Searching crystals of space group P1 for a target band gap

Using mBJ in VASP 6.6.1, candidates from 14 crystals of space group P1 are calculated one after the other until one has a band gap within 0.1 eV of 5.7 eV. The geometries used here come from an earlier relaxation with PBE.

Known mean atomic mass for all candidates:

| candidate | mean atomic mass (u) |
|---|---|
| SiGe3N4O2 | 33.4 |
| Cs4Ga3BSe12 | 85.0 |
| Mg4Zr2SiSnN8 | 33.7 |
| Si2GeSn3O12 | 37.6 |
| Si2GeSn3S12 | 48.3 |
| Al2GaInN4 | 36.8 |
| TaNbSb2O10 | 48.4 |
| Si2GeSn3Se12 | 79.6 |
| Si3GeN4O2 | 24.5 |
| CaZnCd2O4 | 49.3 |
| Si2GeSnO8 | 31.3 |
| Ga3In5O12 | 48.8 |
| Mg3Zn3Hg2Se4S4 | 69.6 |
| Mg4Hf2SiSnN8 | 44.6 |

Within crystals of space group P1, earlier results mostly pair a higher mean atomic mass with a smaller band gap. The selection follows this.

1. The search starts with Mg4Hf2SiSnN8, whose band gap comes out at 3.5 eV.
2. The result lies below the target, so the search moves to a lower mean atomic mass. Si3GeN4O2, at 24.5 u, gives 5.8 eV.

Close enough to 5.7 eV. This crystal is the one, found after two runs.